# Biaxial strain in the (0001) plane as a handle on the mean nearest-neighbour distance of Al3In2As5 (R3m)

I looked for the biaxial strain in the (0001) plane that brings the mean nearest-neighbour distance of Al3In2As5 (R3m) to 2.480 Å, within 0.002 Å, using PBEsol in VASP 6.6.1. We can only run at -4.5, -3, -1.5 and 0 %, which means the closest match among those is the best we can report.

Starting at 0 %, the result is 2.489 Å. The value so far is too high. Since stretching a crystal usually moves its atoms apart, the next setting to try is -3 %, which gave 2.467 Å.

A straight line through the last two runs hits the target at about -1.2 %. The nearest setting available is -1.5 %, which gives 2.479 Å. The search ends at -1.5 %, with 2.479 Å against 2.480 Å, after three runs in total.

Here are all the runs described above, in the order I ran them:

```
strain (%)  mean nearest-neighbour distance (Å)
0                                         2.489
-3                                        2.467
-1.5                                      2.479
```